# Finding a suitable longitudinal speed of sound among crystals of space group P4/mmm that contain silicon

Among 14 crystals of space group P4/mmm that contain silicon, we search for one whose longitudinal speed of sound equals 3.72 km/s to within 0.10 km/s. Each candidate is calculated in turn with PET-OMAD-S in UPET 0.3.1.

The mean nearest-neighbour distance of every candidate is already known from earlier calculations and is collected below.

| candidate | mean nearest-neighbour distance (Å) |
|---|---|
| WMoSi4 | 2.5925 |
| LaMg4Si3 | 2.6927 |
| TaPtSi2 | 2.6613 |
| VWSi4 | 2.5375 |
| Co2RuSi3 | 2.4166 |
| InAg6Si | 2.8369 |
| SrMg4Si3 | 2.7210 |
| CoNiSi4 | 2.3014 |
| ZrSiCN | 2.1673 |
| HfWSi2 | 2.6561 |
| Mg4SiGe | 2.7423 |
| Pt8SiGe3 | 2.4860 |
| Mg4SiSn | 2.7980 |
| Co2IrSi3 | 2.4205 |

For crystals of space group P4/mmm that contain silicon, earlier results indicate that the longitudinal speed of sound is mostly lower where the mean nearest-neighbour distance is larger. This relation helps in choosing which candidate to try. The first candidate is TaPtSi2, and its longitudinal speed of sound comes out as 4.72 km/s. Since the value is too high, we move to a crystal with a larger mean nearest-neighbour distance, namely Mg4SiSn at 2.7980 Å. Its result is 5.41 km/s. The value for Mg4SiSn went away from the target rather than toward it. Clearly the mean nearest-neighbour distance is not the whole story, and the search continues. As the value is too high, the next candidate should have a larger mean nearest-neighbour distance. For InAg6Si, with 2.8369 Å, the calculation gives 3.69 km/s. This crystal is therefore the one being looked for, and the search stops.